We want the strain along [0001] under uniaxial stress that brings the volume per atom of ScNi6AsP3 (P-6m2) to 12.48 Å³, allowing 0.01 Å³ either way. Calculations with PBE in Quantum ESPRESSO 7.5 settle this. The settings we can compute are limited to -2.4, -1.2, 0, +1.2 and +2.4 %.

At 0 %, the first run gives 12.57 Å³. The value so far is too high. Since stretching a crystal usually gives it more volume, the next setting to try is -2.4 %, which gave 12.48 Å³. That is within the tolerance, so the search stops here.